This section identifies which of 10 crystals of space group Cm that contain phosphorus has a shear modulus of 40 GPa, within 1 GPa. The shear modulus is calculated for one candidate at a time with PET-MAD-S 1.6 in UPET 0.3.1. From earlier calculations, the candidates have the following values of formation energy.

```
candidate      formation energy (eV/atom)
Al5In2AsP6                         -0.605
Al2Ga2P3N                          -0.632
In2SbP                             -0.268
Al4In2SbAs3P2                      -0.477
Al2In4SbP5                         -0.381
Ga2SnPbAs2P2                       -0.047
Al4In2Sb4AsP                       -0.274
Al3Ga3P2N4                         -0.791
Al3Ga3As2P4                        -0.591
Ga4SbAsP2                          -0.378
```

For crystals of space group Cm that contain phosphorus, previous results show a lower shear modulus in most cases where the formation energy is higher. This relation directs the search.

For the first candidate, Ga2SnPbAs2P2, the calculation gives 28 GPa.

A result below the target calls for a crystal with a lower formation energy. The next candidate, In2SbP (-0.268 eV/atom), gives 25 GPa.

For In2SbP, the value departs from the target rather than approaching it. The formation energy thus accounts for only part of the variation, and further candidates are needed. Since the result is too low, Al4In2SbAs3P2 is chosen next for its lower formation energy (-0.477 eV/atom). Its calculation yields 34 GPa.

Following a straight line through the two most recent results leads to a formation energy near -0.616 eV/atom. The next candidate is therefore Al5In2AsP6, at -0.605 eV/atom, giving 40 GPa.

With its result inside the tolerance, this crystal is the one sought, and no further candidates are examined.